The question is at which biaxial strain in the (010) plane the strain normal to the plane of SiO2 (C2/c) reaches 0.63 %, within 0.06 %, and PBE calculations in GPAW are used to find it. The choice is restricted to -1.6, -0.8, +0.8 and +1.6 %, since those are the only settings at which runs can be made.

The first run, at +0.8 %, gives 0.29 %. The value is below the target. With only one run there is no way to know which direction helps, so a second calculation at −0.8 % follows and yields −0.34 %. A linear estimate from the last two results points to roughly +1.66 %. Running at +1.6 %, the nearest setting to that, gives 0.65 %. That is within the tolerance of the target, so the search stops here.